# A numerical search through crystals that contain chromium for a wanted mean nearest-neighbour distance

Aim: a crystal among 16 crystals that contain chromium with a mean nearest-neighbour distance of 2.47 Å, within 0.03 Å. Method: PBEsol in VASP, one candidate at a time.

Known beforehand is the mean atomic mass of each candidate, as listed here:

<table>
<tr><th>candidate</th><th>structure</th><th>mean atomic mass (u)</th></tr>
<tr><td>CrAuO2</td><td>C2/m</td><td>70.24</td></tr>
<tr><td>Nb5CrGa2</td><td>P-4m2</td><td>82.00</td></tr>
<tr><td>CrAgMoBiO8</td><td>I-4</td><td>49.40</td></tr>
<tr><td>ZnCr2Ni</td><td>P4/mmm</td><td>57.02</td></tr>
<tr><td>HfCrAs4</td><td>Cm</td><td>88.36</td></tr>
<tr><td>NbCrSi4N6</td><td>P-3m1</td><td>28.44</td></tr>
<tr><td>CrCdO4</td><td>I4_1/amd</td><td>38.07</td></tr>
<tr><td>ZnCr3N</td><td>Pm-3m</td><td>47.08</td></tr>
<tr><td>TiCrAsC</td><td>R3m</td><td>46.70</td></tr>
<tr><td>TaCr2AlSe6</td><td>R3</td><td>78.58</td></tr>
<tr><td>CrMoC2</td><td>Pmm2</td><td>42.99</td></tr>
<tr><td>NbCrW2C4</td><td>Pmm2</td><td>70.08</td></tr>
<tr><td>MgCr2Se4</td><td>spinel</td><td>63.45</td></tr>
<tr><td>CrMoCN</td><td>Cm</td><td>43.49</td></tr>
<tr><td>CrNi2S4</td><td>spinel</td><td>42.52</td></tr>
<tr><td>CrPO4</td><td>Cmcm</td><td>24.49</td></tr>
</table>

In earlier results for crystals that contain chromium, the ones with a higher mean atomic mass have mostly shown a larger mean nearest-neighbour distance. This guides which candidate I try next.

1. My first calculation is for CrAgMoBiO8. It gives 1.84 Å.
2. The value is below the target. I move to HfCrAs4, whose mean atomic mass is higher (88.36 u), and obtain 2.55 Å.
3. Linear estimate from the last two results: the target at a mean atomic mass near 83.97 u. The closest remaining candidate is Nb5CrGa2, with 82.00 u, and it yields 2.58 Å.
4. The result for Nb5CrGa2 moved away from the target, against the rule of thumb. The mean atomic mass is clearly not all that counts. I continue the search. Since the result exceeds the target, I choose CrAuO2, with a lower mean atomic mass of 70.24 u. It yields 2.00 Å.
5. From a straight line through the previous two points, I expect the target at a mean atomic mass of roughly 79.77 u. I calculate TaCr2AlSe6 (78.58 u), the nearest one left, and obtain 2.50 Å.

With this crystal the target is met, and I end the search after five runs.